At which isotropic strain does the shortest interatomic distance of Ti (hcp) reach 2.865 Å, within 0.006 Å? Calculations with LDA in the unnamed code answer this. We are restricted to the settings -3, -2.5, -2, -1, -0.5, 0, +0.5, +1, +1.5, +2, +2.5 and +3 %, since these are the only ones for which calculations can be run.

A first calculation at +1.5 % yields 2.850 Å. It helps here to recall that stretching the lattice lengthens the bonds. The value obtained so far is too low, so the next run uses +3 %, on the side this indicates, and yields 2.892 Å. A straight line through the last two runs reaches the target at about +2.04 %. The nearest setting available is +2 %, which gives 2.864 Å. The target of 2.865 Å is thus met within the tolerance, and the search ends.